## Crystals that contain aluminium screened for band gap

Which of 12 crystals that contain aluminium has a band gap of 1.953 eV, within 0.080 eV? The band gap is calculated with optB88-vdW in SIESTA 5.4.2, one candidate at a time. Below are the candidates with their mean nearest-neighbour distance, taken from earlier calculations.

| candidate | structure | mean nearest-neighbour distance (Å) |
|---|---|---|
| Al2CoIr | Heusler | 2.559 |
| AlB2N3 | Fmm2 | 1.529 |
| AlIn5As4P2 | Pmm2 | 2.573 |
| AlIn3N4 | Cm | 2.050 |
| TaAlO4 | Cmmm | 1.960 |
| LaAlAu3Si | P2/m | 2.798 |
| InAlN2 | R-3m | 2.173 |
| Sc4AlN5 | I4/m | 2.177 |
| GaAlP2 | P-4m2 | 2.394 |
| AlFePtRh | Pmmm | 2.659 |
| Al4Ni3Pd | P4/mmm | 2.541 |
| Al3B5N8 | Imm2 | 1.580 |

Earlier work on crystals that contain aluminium links mean nearest-neighbour distance to band gap. A larger mean nearest-neighbour distance mostly comes with a smaller band gap. The choice of candidates follows this.

1. The first candidate is InAlN2. Its band gap comes out at 1.541 eV.
2. Below target. We move to a smaller mean nearest-neighbour distance and calculate TaAlO4, at 1.960 Å. This gives 1.816 eV.
3. Too low. Next comes Al3B5N8, whose mean nearest-neighbour distance is smaller at 1.580 Å. Its result is 1.943 eV.

This crystal is the one we were looking for. The search ends after three runs.